Which of 14 crystals that contain mercury has a minimum direct gap of 0.79 eV, within 0.05 eV? The minimum direct gap is calculated with SCAN in VASP, one candidate at a time. Before these calculations, the structures were relaxed with a different method, PBEsol.

The table below gives the known mean atomic mass of each candidate.

| candidate | mean atomic mass (u) |
|---|---|
| Cs2HgS2O6 (R-3m) | 57 |
| MgHgO2 (P-4m2) | 64 |
| HgS (P3_221) | 116 |
| Cd4HgSe5 (Cm) | 105 |
| Cd3HgTe4 (P-43m) | 131 |
| K4HgP2 (R-3m) | 60 |
| Zn2HgSeS2 (Imm2) | 79 |
| SrHgTe2 (R-3m) | 136 |
| ZnCd2Hg2Te5 (Imm2) | 133 |
| ZnCd2Hg2Se5 (Imm2) | 109 |
| BaHgTe2 (R-3m) | 148 |
| Zn3Cd3HgSe7 (R3m) | 92 |
| Ta2Hg2O7 (Fd-3m) | 80 |
| ZnCd2Hg2S5 (Imm2) | 85 |

Among crystals that contain mercury, earlier results link a higher mean atomic mass to a smaller minimum direct gap in most cases. This guides the search.

First comes Zn2HgSeS2. Its result is 0.95 eV.

Since the result is too high, ZnCd2Hg2S5 comes next. Its mean atomic mass of 85 u is higher. The calculation gives 0.78 eV.

The crystal matches the target within the tolerance. The search ends.